Using MACE-MPA-0+D3(BJ) in MACE 0.3.16, we look for the biaxial strain in the (001) plane at which the in-plane stress of Rb2Pd3Se4 (Fddd) equals 0.8 GPa to within 0.1 GPa. Only the settings -1.5, -0.75, +0.75 and +1.5 % can be computed, and the search is restricted to these values.

The first run, at −0.75 %, gives −0.4 GPa.

The result so far is too low, and more stretching needs more tensile stress. On that basis the search continues with +1.5 %, which returns 0.8 GPa.

This meets the target of 0.8 GPa within the tolerance, so no further runs are needed.